## Searching crystals that contain tungsten for a given shear modulus

This search looks for a crystal with a shear modulus of 54.50 GPa, within 6.00 GPa, among 10 crystals that contain tungsten. The shear modulus is calculated with PET-OMat-S in UPET, one candidate at a time.

Each candidate has a formation energy from earlier calculations. These values are collected in the following table.

```
candidate        formation energy (eV/atom)
Ti3W3C5 (Cm)                         -0.520
WSnS4 (P-4m2)                        -0.475
MnWB8 (P2/m)                         -0.160
Ta2W3 (C2/m)                         -0.075
Nb3W4 (Cm)                           -0.034
Ta4NbWCN5 (Pm)                       -0.932
Co5RuW2 (Amm2)                       -0.074
RuWN2 (P3m1)                          0.060
Hf2VMn4W (R-3m)                      -0.159
Ta2W3CN4 (Amm2)                      -0.583
```

Earlier results for crystals that contain tungsten show that those with a higher formation energy mostly have a lower shear modulus. This guides the choice of candidates.

Ta2W3 is calculated first. It gives 85.35 GPa.

The value is too high. RuWN2 is calculated next, because its formation energy of 0.060 eV/atom is higher. The result is 53.47 GPa.

This is the crystal the search was looking for. It was found after two runs.